Using CP2K with LDA, runs at several settings were made to find the biaxial strain in the (0001) plane at which the volume per atom of NaAgCl2 (P-3m1) is 20.056 Å³, within 0.010 Å³. Only the settings -2.25, -1.5, -0.75 and 0 % were available for the runs.

A first run was made at 0 % and gave 20.138 Å³. It is known that stretching a crystal usually gives it more volume. As the current value was too high, this pointed towards -1.5 %, and that run returned 19.964 Å³. The last two runs give a straight line that meets the target at roughly -0.71 %, and the run at the closest available setting, -0.75 %, gives 20.057 Å³. As this falls within the allowed deviation from 20.056 Å³, the search stopped here, having taken three runs in total.